We look for the share of O replaced by N that brings the gap between filled and empty levels of Ga4SiSnO10 (Amm2) to 0.52 eV, within 0.03 eV, using PBEsol calculations in the unnamed plane-wave code. Each candidate setting must come from this list: 0, 3.33, 5 and 10 %.

The first run, at 0 %, gives 2.31 eV.

The search starts at an extreme setting, and the value there is too high. That leaves only one direction to go. Setting 5 % comes next and yields 0.47 eV.

With 0 % and 5 % on either side of the target, we choose 3.33 % between them and obtain 0.60 eV.

The target of 0.52 eV falls in the gap between neighbouring settings 3.33 % and 5 %, and both results miss it by more than the tolerance. The search therefore settles on the nearer one, 5 %, with 0.47 eV, and notes that a straight line between the two results meets the target at about 4.4 %.